Here the question is which of 12 crystals that contain bismuth has a maximum zone-centre phonon frequency without LO shift of 685 cm⁻¹, within 20 cm⁻¹. To answer it, I calculate the maximum zone-centre phonon frequency without LO shift with PBEsol in the unnamed code, one crystal at a time. I start from the volume per atom of each candidate, known from earlier calculations:

```
candidate           volume per atom (Å³)
LaBiTeO2 (I4mm)                     20.6
LaBi2 (Cmce)                        31.8
Al2BiP (R-3m)                       20.5
ScBiO3 (R-3c)                       12.9
ScBiO4 (I-4)                        26.7
CaBiAsO6 (P312)                     13.1
AlIrBi2O6 (P4/mmm)                  11.5
Zr4Bi4C (I4/mmm)                    31.5
In2BiSbTe4 (C2/m)                   31.4
Ca6SnBiN2 (Fm-3m)                   22.7
MgGeBiN (P3m1)                      21.5
In2AgBiSe2 (I-4m2)                  30.6
```

Within crystals that contain bismuth, the earlier data show that a larger volume per atom usually means a lower maximum zone-centre phonon frequency without LO shift. This guides which crystal I look at next.

1. My first calculation is for MgGeBiN, and it gives 625 cm⁻¹.
2. To bring the value up, I go to a crystal with a smaller volume per atom: Al2BiP (20.5 Å³). It gives 292 cm⁻¹.
3. The result for Al2BiP moved away from the target, against the rule of thumb, so the volume per atom is not all that counts. I carry on with the search. Since the value is too low, I choose a crystal with a smaller volume per atom, namely AlIrBi2O6 at 11.5 Å³. Its result is 753 cm⁻¹.
4. From the last two results, a straight line suggests a volume per atom near 12.8 Å³. I take ScBiO3, the nearest of those left at 12.9 Å³, and obtain 672 cm⁻¹.

So this is the crystal the search was after, and I stop here.